Adjustment of share of O replaced by N to reach the required lattice parameter a of CrReO4 (P-43m)

For CrReO4 (P-43m), the share of O replaced by N is varied until the lattice parameter a equals 4.3682 Å within 0.0010 Å. Each run is an r2SCAN calculation in the unnamed plane-wave code. The accessible settings are limited to 0, 3.12, 6.25 and 12.5 %.

A first calculation at 0 % returns 4.3756 Å. Result of the first run, made at an extreme setting: too high. This leaves settings on one side only. 6.25 % is run next and gives 4.3580 Å. By a linear estimate, the target lies at about 2.6 %. Running at the nearest available setting, 3.12 %, gives 4.3676 Å. The result meets the target of 4.3682 Å within tolerance. The search ends after three runs.